**A beginner's guide to choosing among crystals that contain oxygen by effective hole mass**

Which of 13 crystals that contain oxygen has an effective hole mass of 2.408 mₑ, within 0.080 mₑ? We calculate the effective hole mass with mBJ in VASP 6.6.1, one candidate at a time. The geometry of each crystal comes from an earlier relaxation with PBE, a separate method.

The following table collects the minimum direct gap of each candidate from earlier calculations.

```
candidate  structure  minimum direct gap (eV)
Zr2SiGeO8       Cmm2                    3.991
Y2ScAlO6      P4/mmm                    3.509
Hf2SiSnO8       Cmm2                    4.289
Sc3TaO7         Cmmm                    4.151
SnO2          rutile                    2.478
TaPb2BiO6      Fm-3m                    1.973
Mg2HgO3         Immm                    2.431
TiSiPb2O6     P4/mmm                    1.882
MgBeO2          P3m1                    5.934
TiO2            Pbcn                    3.394
Zn6CdO7         Imm2                    2.146
SnSiO4        I4_1md                    3.825
ZrTiGe2O6       Amm2                    2.893
```

Among crystals that contain oxygen, earlier results show that the effective hole mass is mostly larger when the minimum direct gap is larger. This guides our choice of candidate. Our first calculation is for Sc3TaO7, with a result of 0.874 mₑ. To bring the value up toward the target, we try MgBeO2, with a larger minimum direct gap of 5.934 eV. The result is 3.229 mₑ. The result is above the target. Following the rule of thumb, we move to a smaller minimum direct gap and choose Hf2SiSnO8 (4.289 eV), which gives 2.463 mₑ. This is within the tolerance of the target, so this crystal is the one we were looking for.